## Finding the pressure that brings AlBSbN (Pmm2) to a chosen lattice parameter c

To find where the lattice parameter c of AlBSbN (Pmm2) comes to 5.47 Å, within 0.02 Å, we vary the pressure and calculate each setting with PET-MAD-S 1.6 in UPET 0.3.1. Each candidate setting must come from this list: 0, 3, 6, 9 and 12 GPa.

The first run, at 0 GPa, gives 5.62 Å. So far the result is too high, and physics points the way: pressure usually shortens the lattice parameters. The search therefore tries 6 GPa and obtains 5.40 Å. Fitting a straight line to the last two runs, we expect the target at about 4.1 GPa. The run at 3 GPa, the nearest setting, returns 5.51 Å. The target of 5.47 Å lies between the results for 3 GPa and 6 GPa, two neighbouring settings, yet neither result falls within the tolerance. The closer one is 3 GPa, with 5.51 Å. A straight line between the two results reaches the target at about 4.1 GPa.